## Finding the pressure that gives AuSn (NiAs type) a chosen Grüneisen parameter

For AuSn (NiAs type), we search for the pressure at which the Grüneisen parameter equals 2.054 within 0.020. All runs use PET-OMAD-S in UPET. Runs are possible at 0, 0.5, 1, 1.5 and 2 GPa, and at no other setting.

The first run, at 0 GPa, gives 2.231.

We start at the end of the available settings, and the value comes out too high. The remaining settings all lie on one side, so we take 0.5 GPa next and find 2.142.

The linear estimate from the last two runs points to about 0.99 GPa. We run at 1 GPa, the closest available setting, and obtain 2.051.

That is close enough to the target 2.054, and the search ends. It takes three runs in total.